### Exercise: adjusting the biaxial strain in the (001) plane to set the in-plane stress of CeO2 (fluorite)

Using GPAW 26.7.0 with r2SCAN, we search for the biaxial strain in the (001) plane at which the in-plane stress of CeO2 (fluorite) equals 3.14 GPa within 0.60 GPa. Calculations can only be run at the following settings: -1.5, -0.75, +0.75 and +1.5 %.

At +1.5 %, the first calculation gives 5.85 GPa.

Our value is too high. It is known that more stretching needs more tensile stress, so the search continues with +0.75 %. This gives 2.99 GPa.

That is within the tolerance, so the search finishes after two runs.